Pressure as a handle on the band gap of BN (P6_3/mmc)

In this exercise, the pressure is varied until the band gap of BN (P6_3/mmc) lies within 0.020 eV of 3.403 eV. The band gap is calculated with rev-vdW-DF2 in Quantum ESPRESSO. You may choose from 0, 1, 2 and 3 GPa, and no other settings are possible.

Starting at 3 GPa, the result is 3.189 eV.

Since the starting setting was an extreme one and its result came out too low, the search can only move in one direction. Trying 1 GPa gives 3.395 eV.

This result lies within the tolerance, and the search ends here.